The question is which of 11 crystals that contain silicon has a formation energy of -0.727 eV/atom, within 0.040 eV/atom. We calculate the formation energy one candidate at a time, with MACE-MPA-0 in MACE 0.3.16. Before choosing, we list the mean nearest-neighbour distance of each candidate, which earlier calculations have already provided.

| candidate | structure | mean nearest-neighbour distance (Å) |
|---|---|---|
| Zr2SiN3 | P-3m1 | 2.1423 |
| Si3CO8 | P3m1 | 1.5105 |
| HfNi2Si | Pmma | 2.4420 |
| CoNiPtSi6 | I4mm | 2.3517 |
| Si3GeSn2 | Cm | 2.4755 |
| Ni2Pt2RuSi4 | P3m1 | 2.3592 |
| Co4NiSi10 | I4/m | 2.3246 |
| LaRhSi3 | I4mm | 2.5480 |
| CoSi2 | I4/mmm | 2.3768 |
| CoWSi | P3_112 | 2.4950 |
| HfTiSiC | R3m | 2.3207 |

Earlier results for crystals that contain silicon show that those with a larger mean nearest-neighbour distance mostly have a higher formation energy, and this guides the choice.

We start with Si3GeSn2, which gives 0.108 eV/atom. Since the value is too high, we pick a candidate with a smaller mean nearest-neighbour distance. That is Zr2SiN3, at 2.1423 Å, which yields -1.066 eV/atom. The straight line through the two most recent results meets the target at a mean nearest-neighbour distance near 2.2385 Å. So HfTiSiC is next, at 2.3207 Å, and it gives -0.722 eV/atom. This crystal satisfies the requirement, and we can stop after three runs.